# Choosing the strain along [11-20] under uniaxial stress for a wanted mean nearest-neighbour distance of In2Te3 (R-3m)

The mean nearest-neighbour distance of In2Te3 (R-3m) should come to 2.9267 Å, within 0.0006 Å. Runs with r2SCAN+D3(BJ) in the unnamed code search for the strain along [11-20] under uniaxial stress that gives it. Settings are limited to 0, +0.75, +1.5 and +2.25 %.

First run at +2.25 %: 2.9215 Å. The opening run took the outermost setting and fell short of the target. This leaves a single direction open. Moving to +1.5 % gives 2.9248 Å. The linear estimate from the last two runs is about +1.07 %, so the next run is at +0.75 %, the nearest setting: 2.9280 Å. The target of 2.9267 Å falls between the results for +0.75 % and +1.5 %, and neither is close enough. The best available is +0.75 %, with 2.9280 Å. Interpolating linearly between the two gives about +1.05 %.